PBEsol calculations in GPAW are used to find the thickness of a film with (100) faces at which K2S3 (Cmc2_1) has an electron affinity of 2.89 eV, to within 0.03 eV. The available settings are 3.6, 7.1, 10.7 and 14.3 Å, and no runs can be made at other values.

First run at 10.7 Å: 3.36 eV. Too high. One run does not show which way to go, so a second run is made at 7.1 Å: 3.01 eV. Continuing in the same direction to 3.6 Å gives 2.90 eV. This meets the target within the tolerance, and no further runs are needed.